Which of 12 crystals that contain aluminium has a shear modulus of 49 GPa, within 5 GPa? The shear modulus is calculated for one candidate at a time with r2SCAN in VASP.

The formation energies of the candidates come from earlier calculations. They are as follows.

```
candidate    structure  formation energy (eV/atom)
Al2CuAgO4        P-6m2                     −2.2848
AlN          rock salt                     −1.5269
Al2In2BiAs3         Pm                     −0.3465
AlInAs2         Pmn2_1                     −0.5015
AlRu2Mo        Heusler                     −0.3591
Ba2AlOsSe6       Fm-3m                     −0.9425
Al6As5N           P31m                     −0.6928
Sc3AlN4           R-3m                     −1.9709
GaAl3N4             Cm                     −1.4358
Al3SbP2           P3m1                     −0.5001
ScAlO3             R3c                     −3.5785
GaAl3As4            Pm                     −0.5780
```

Within crystals that contain aluminium, the shear modulus is mostly lower where the formation energy is higher. Earlier results show this trend. It guides which candidate comes next. Starting with AlInAs2 gives 36 GPa. The result is below the target. The next candidate should have a lower formation energy. Al6As5N, at −0.6928 eV/atom, gives 51 GPa. This crystal is the one sought. The search ends.